# Tuning the mean nearest-neighbour distance of GaS (R-3m) by biaxial strain in the (0001) plane

The target is a mean nearest-neighbour distance of 2.329 Å for GaS (R-3m), within 0.002 Å. We calculate with LDA in CP2K 2026.2 to locate the biaxial strain in the (0001) plane that gives it. Runs are available at -2.4, -1.2, 0, +1.2 and +2.4 % and at no other setting.

The first run, at 0 %, gives 2.317 Å.

With the value too low, the study turns to the side that the physics favours, because stretching a crystal usually moves its atoms apart. It runs +2.4 % and obtains 2.341 Å.

The linear estimate from the last two runs points to about +1.2 %, so we run at +1.2 %, the closest available setting. It yields 2.329 Å.

The result lies within the tolerance, which ends the search after three runs.